## Protocol: selecting one of the crystals of space group F-43m that contain aluminium by its Young's modulus

Which of 8 crystals of space group F-43m that contain aluminium has a Young's modulus of 115.87 GPa, within 7.00 GPa? I calculate the Young's modulus candidate by candidate with r2SCAN in VASP 6.6.1. The table below lists the mean nearest-neighbour distance of each candidate, taken from earlier calculations.

| candidate | mean nearest-neighbour distance (Å) |
|---|---|
| NbAlCuPt | 2.69 |
| TiAlCuPt | 2.65 |
| BaSrNbAlO6 | 2.12 |
| MgAl4CdO8 | 1.94 |
| TaAlCuPt | 2.69 |
| TiAlFeCo | 2.50 |
| LaScAl4 | 2.94 |
| MgAl4PbO8 | 1.97 |

In earlier results for crystals of space group F-43m that contain aluminium, the ones with a larger mean nearest-neighbour distance have mostly shown a lower Young's modulus. This guides which candidate I try next.

My first calculation is for MgAl4CdO8. It gives 228.83 GPa. The value is above the target. I move to TiAlFeCo, whose mean nearest-neighbour distance is larger (2.50 Å), and obtain 359.44 GPa. With TiAlFeCo, the value moved away from the target. This shows that the mean nearest-neighbour distance is not the only thing that counts. I continue. Since the result exceeds the target, I choose LaScAl4, with a larger mean nearest-neighbour distance of 2.94 Å. It yields 113.21 GPa. This is the crystal sought. The search is complete.